The question is which of 8 crystals of three elements comes within 0.030 states/eV per atom of a density of states near the Fermi level of 0.160 states/eV per atom. Calculations with LDA+SOC in FLEUR MaX-R8.1 check one candidate at a time. The crystal structures come from an earlier relaxation with PBEsol.

For every candidate, the mean atomic mass is known in advance:

```json
[
  {"candidate": "TiTaN2 (P-3m1)", "mean atomic mass (u)": 64},
  {"candidate": "La3ScN (Pm-3m)", "mean atomic mass (u)": 95},
  {"candidate": "YNi2Si2 (I4/mmm)", "mean atomic mass (u)": 52},
  {"candidate": "YFe2Si2 (I4/mmm)", "mean atomic mass (u)": 51},
  {"candidate": "NaAlGa (P4/nmm)", "mean atomic mass (u)": 40},
  {"candidate": "NaAlSi (P4/nmm)", "mean atomic mass (u)": 26},
  {"candidate": "YPd2Si2 (I4/mmm)", "mean atomic mass (u)": 72},
  {"candidate": "NaAlGe (P4/nmm)", "mean atomic mass (u)": 41}
]
```

In crystals of three elements, a higher mean atomic mass usually comes with a higher density of states near the Fermi level, according to earlier results. The search relies on this.

1. The first candidate is YFe2Si2, with a density of states near the Fermi level of 0.871 states/eV per atom.
2. Since the value is too high, we choose NaAlSi, whose mean atomic mass is lower at 26 u. Its result is 0.142 states/eV per atom.

This crystal meets the target of 0.160 states/eV per atom. The search ends after two runs.